For Ba4Zr3TiO12 (P4/mmm), the question was at which pressure its lattice parameter a would equal 4.1191 Å, to within 0.0030 Å. Runs with rigid-ion Morse in LAMMPS 22 Jul 2025 were made to answer it. Runs were possible at 0, 2, 4, 6 and 8 GPa and at no intermediate or further settings.

At 0 GPa, the first run gave 4.1760 Å.

The value so far was too high. Since pressure usually shortens the lattice parameters, the next run used 4 GPa, which gave 4.1460 Å.

A straight line through the last two runs reached the target at about 7.6 GPa. The nearest available setting was 8 GPa, which gave 4.1192 Å.

With 4.1192 Å at 8 GPa, the target was met, after three runs.